## A crystal with the wanted formation energy among crystals that contain copper

The task is to find, among 15 crystals that contain copper, one with a formation energy of −0.479 eV/atom within 0.100 eV/atom. The formation energy is calculated with r2SCAN-L in VASP, candidate by candidate.

Earlier calculations have already provided the mean nearest-neighbour distance of every candidate:

| candidate | structure | mean nearest-neighbour distance (Å) |
|---|---|---|
| Mg2ScCuS4 | I-42m | 2.3803 |
| Cu3AgPt2 | P3m1 | 2.6259 |
| Cu3AsSeS3 | R3m | 2.2973 |
| Al2Cu | I4/mmm | 2.6185 |
| Lu2CuO4 | I4/mmm | 2.0809 |
| V7Cu | Im-3m | 2.5739 |
| AlCuTe2 | I-42d | 2.6025 |
| Cu3AsSe2S2 | Cmm2 | 2.3158 |
| Al4Ni3Cu | Cmmm | 2.4921 |
| CdCu2GeTe4 | I-42m | 2.6237 |
| Mg2AlCuS4 | I-42m | 2.3096 |
| Al2Cu | I4/mcm | 2.5084 |
| La2CuO4 | I4/mmm | 2.2126 |
| CaCuO2 | P4/mmm | 2.0675 |
| Cu3AsSe3S | R3m | 2.3308 |

For crystals that contain copper, earlier results link a larger mean nearest-neighbour distance mostly to a higher formation energy. The next candidate is chosen accordingly.

1. Run 1, Lu2CuO4: −2.827 eV/atom.
2. Too low. We move to a larger mean nearest-neighbour distance and take Al2Cu (I4/mcm) (2.5084 Å), which gives −0.133 eV/atom.
3. A straight line through the last two results puts the target at a mean nearest-neighbour distance of about 2.4535 Å. Of the remaining candidates, Al4Ni3Cu comes nearest (2.4921 Å) and gives −0.560 eV/atom.

That matches the target of −0.479 eV/atom, so this crystal is the one sought. The search ends after three runs.